Among 13 crystals of space group R3, the one with a band gap of 1.508 eV is to be found, to within 0.100 eV. The candidates are calculated one at a time in SIESTA with LDA. For the relaxation of the crystal structures, which was done before these calculations, PBEsol had been used.

For all candidates, the mean atomic mass is known in advance. It is given in the table below.

| candidate | mean atomic mass (u) |
|---|---|
| Ti2MnSnO6 | 37 |
| GaIn3O6 | 51 |
| Hf3Si3N8 | 52 |
| TaNbAg2O6 | 59 |
| Ru3MoGe4 | 86 |
| Ga5InN6 | 46 |
| Pt3RuSi3Ge | 105 |
| Pd3RuSi3Ge | 72 |
| Co3PtSi4 | 61 |
| K2NbBiO6 | 48 |
| HfTiMn2O6 | 43 |
| Al3InO6 | 29 |
| Ni3RuSi3Ge | 54 |

The choice of candidates can be guided by earlier results for crystals of space group R3. In those, the band gap was mostly smaller when the mean atomic mass was higher. The first candidate is Ru3MoGe4, for which a band gap of 0.000 eV is obtained. The result lies below the target. For this reason TaNbAg2O6 is taken next, as its mean atomic mass is lower (59 u). A value of 1.546 eV is obtained. With this crystal the target is reached, so no further candidates need to be calculated.